## Candidate search for a given bulk modulus among crystals that contain nitrogen

The question is which of 14 crystals that contain nitrogen reaches a bulk modulus of 58.07 GPa within 9.00 GPa. Calculations with LDA in CP2K address one candidate at a time.

The volume per atom of each candidate is known from earlier calculations:

| candidate | structure | volume per atom (Å³) |
|---|---|---|
| ZrN | rock salt | 11.6 |
| Ca6SnBiN2 | Fm-3m | 22.1 |
| GaInN2 | P3m1 | 13.2 |
| Sc4CN3 | Pm-3m | 11.2 |
| B2PN | P-4m2 | 8.4 |
| Al3P2N | P3m1 | 16.4 |
| AlAsPN | R3m | 16.0 |
| In3AsPN | P3m1 | 22.3 |
| Al2InP2N | I-4m2 | 17.3 |
| ScAl3N4 | P-43m | 11.1 |
| BN | zinc blende | 5.8 |
| Ca6BiSbN2 | Fm-3m | 21.9 |
| GaN | rock salt | 9.3 |
| YAlN2 | P-6m2 | 13.5 |

The choice relies on earlier results for crystals that contain nitrogen: where the volume per atom is larger, the bulk modulus is mostly lower. First candidate: GaInN2. Its bulk modulus is 163.30 GPa. Above target. Al2InP2N, whose volume per atom is larger at 17.3 Å³, gives 101.04 GPa. Linear estimate: target at volume per atom ≈ 20.1 Å³. The closest remaining candidate, Ca6BiSbN2 at 21.9 Å³, gives 62.42 GPa. This crystal satisfies the search for 58.07 GPa. Total: three runs.